Here we search for the pressure that brings the lattice parameter a of TiAl2PbO6 (P4/mmm) to 3.6798 Å, to within 0.0030 Å. Each trial is a calculation with PBE in VASP. Only 0, 2.5, 5 and 10 GPa are available as settings for the runs, and any answer must be chosen from among them.

The first run is made at 0 GPa and gives a value of 3.7085 Å.
Because the current value is too high, we need to push it the other way. Here a basic physical fact helps: pressure usually shortens the lattice parameters. Following it, we choose 5 GPa and obtain 3.6790 Å.
The result lies within the tolerance, which means the search is finished. Reaching 3.6798 Å took two runs.